The goal is the strain along [1-100] under uniaxial stress that brings the volume per atom of HfSiC2 (R3m) to 13.32 Å³, within 0.01 Å³. We calculate with PBE in Quantum ESPRESSO 7.5. For this question, the data set offers runs at 0, +0.5, +1 and +1.5 % and nowhere else.

A first run at +1 % returns 13.36 Å³.

So far the result is too high. Because stretching a crystal usually gives it more volume, the next run uses +0.5 % and obtains 13.32 Å³.

This value falls within the tolerance of the target, so the search ends here after two runs.